Setting the density of Mo (bcc) through the strain along [001] under uniaxial stress

I search for the strain along [001] under uniaxial stress that gives Mo (bcc) a density of 10.56 g/cm³, within 0.01 g/cm³. The runs use PBEsol in Quantum ESPRESSO. I can run the calculations at -2.4, -1.2, 0, +1.2 and +2.4 % and at no other settings.

The first run, at 0 %, gives 10.43 g/cm³.

The value so far is too low. Since stretching a crystal usually lowers its density, I move to -2.4 %, which gives 10.55 g/cm³. It falls within the tolerance, which ends the search after two runs.